**Setting the density of La2VMoN4 (P-6m2): a search over biaxial strain in the (0001) plane**

Search over biaxial strain in the (0001) plane for La2VMoN4 (P-6m2). Goal: density 8.07 g/cm³ ± 0.01 g/cm³. Each run uses PBEsol in VASP. The available settings are limited to 0, +1, +2 and +3 %.

First run, at 0 %: 8.26 g/cm³.

The value is too high. Since stretching a crystal usually lowers its density, the next setting is +1 %, which gives 8.16 g/cm³.

From a straight line through the two latest results, the target is expected near +1.9 %. At +2 %, the nearest setting available, the result is 8.07 g/cm³.

The target was 8.07 g/cm³. This result is within tolerance, and the search stops here.

The following table lists each of the runs above in the order in which they were carried out.

| strain (%) | density (g/cm³) |
|---|---|
| 0 | 8.26 |
| 1 | 8.16 |
| 2 | 8.07 |